What biaxial strain in the (100) plane gives Ga2SbAs (Pmm2) the in-plane stress we are after

At what biaxial strain in the (100) plane does the in-plane stress of Ga2SbAs (Pmm2) reach -2.2 GPa, to within 0.3 GPa? Calculations with MACE-MPA-0 in MACE answer the question. Only certain settings are open to the calculations here, namely -2.4, -1.2, +1.2 and +2.4 %.

A first calculation at -1.2 % comes out at -1.3 GPa.

So far the value is too high. Since more stretching needs more tensile stress, the next setting to try is -2.4 %, which gives -2.7 GPa.

Neither -2.4 % nor -1.2 % will do, although the target of -2.2 GPa sits between their results. These are neighbouring settings, so nothing in between is available. The best that can be offered is -2.4 %, at -2.7 GPa, while a linear estimate places the ideal setting near -2.0 %.